Question: which of 10 crystals that contain sulfur has a volume per atom of 24.258 Å³, within 0.200 Å³? The volume per atom is calculated one candidate at a time with HSE06 in VASP. Already available for all candidates is the mean atomic mass:

\begin{tabular}{lr}
\hline
candidate & mean atomic mass (u) \\
\hline
LiGaS2 (I-42d) & 35.20 \\
AlGa2Ag3S6 (P31m) & 56.87 \\
SnS (rock salt) & 75.38 \\
ZrS (NiAs type) & 61.64 \\
Cd2SeS (P3m1) & 83.96 \\
ZnCu2GeS4 (P1) & 49.17 \\
NaAlHg2S4 (I-42m) & 72.42 \\
Zn3Cd2Se4S (R3m) & 76.89 \\
Mg2GaAgS4 (I-42m) & 44.31 \\
MgZnS2 (P-4m2) & 38.45 \\
\hline
\end{tabular}

For crystals that contain sulfur, earlier results link mean atomic mass and volume per atom: where the mean atomic mass is higher, the volume per atom is mostly larger as well. This sets the order of the search.

Run 1, Mg2GaAgS4: 22.168 Å³. The result is too low. Moving to a higher mean atomic mass, AlGa2Ag3S6 at 56.87 u gives 18.731 Å³. AlGa2Ag3S6 does not follow the trend in mean atomic mass and moves away from the target. Proceeding with the remaining candidates. To bring the value up, Cd2SeS is chosen for its higher mean atomic mass (83.96 u). Result: 27.236 Å³. From the last two results on a straight line, the target lies at about 74.47 u in mean atomic mass. The run on SnS (75.38 u) gives 24.331 Å³. This crystal meets the target within the tolerance. The search stops here.